Determination of the strain along [100] under uniaxial stress that sets the density of states near the Fermi level of Ti2NbWO8 (Immm)

Target: a density of states near the Fermi level of 0.592 states/eV per atom for Ti2NbWO8 (Immm), within 0.005 states/eV per atom. Variable: strain along [100] under uniaxial stress. Method: LDA in VASP. Only the settings 0, +1.5, +3 and +4.5 % are accessible to the calculations.

At 0 %, the first calculation yields 0.495 states/eV per atom. The first run used the outermost setting and gave a value that is too low. Only settings on one side remain, so the next run uses +1.5 %. It gives 0.522 states/eV per atom. A straight line through the last two runs reaches the target at about +5.4 %. The nearest available setting is +4.5 %, which gives 0.591 states/eV per atom. The value is within the tolerance. The search ends.